Find, among 12 crystals of space group Pmm2 that contain platinum, one with a net spin moment per atom of 1.40 μB within 0.04 μB. Each candidate is calculated in turn with PBE in GPAW 26.7.0.

From earlier calculations, the candidates have the following values of density of states near the Fermi level.

```
candidate    DOS within 0.2 eV of the Fermi level (states/eV per atom)
NiCu2Pt                                                          0.994
Fe3NiPdPt                                                        0.593
Mn3NiPdPt                                                        0.486
MnFeNi4Pt2                                                       0.680
Fe2Co2Ni3Pt                                                      0.734
CoCuAuPt                                                         0.902
Co3NiPdPt                                                        1.171
Fe2CoNi2Pt3                                                      0.637
MnNi4PdPt2                                                       1.317
CoNi3PdPt3                                                       1.346
MnCoNi3Pt3                                                       1.075
FeNi2Pt                                                          0.814
```

Earlier results for crystals of space group Pmm2 that contain platinum show density of states near the Fermi level and net spin moment per atom mostly moving in opposite directions: a higher density of states near the Fermi level, a smaller net spin moment per atom. The next candidate is chosen accordingly. First, FeNi2Pt. Its net spin moment per atom comes out as 1.20 μB. Too low, so the next pick has a lower density of states near the Fermi level: Fe2Co2Ni3Pt, 0.734 states/eV per atom, giving 1.42 μB. Its value matches 1.40 μB within the tolerance, so this is the crystal looked for.